The task is to find the strain along a shortest lattice vector under uniaxial stress at which WS2 (single layer) has an ionisation energy of 5.783 eV. A result within 0.007 eV counts. We use LDA in PySCF. Before these calculations, each structure was relaxed with PBE. Runs are possible at 0, +1.5, +3 and +4.5 %, and at no other setting.

The first run is at 0 %. It gives 5.922 eV.

The first run sat at the edge of the available settings. Its result was too high, so every remaining candidate lies on one side. We try +1.5 % and get 5.870 eV.

A linear estimate gives about +4.0 %. We pick +4.5 %, the closest available setting. The run gives 5.783 eV.

The result lies within the tolerance. The search is over after three runs.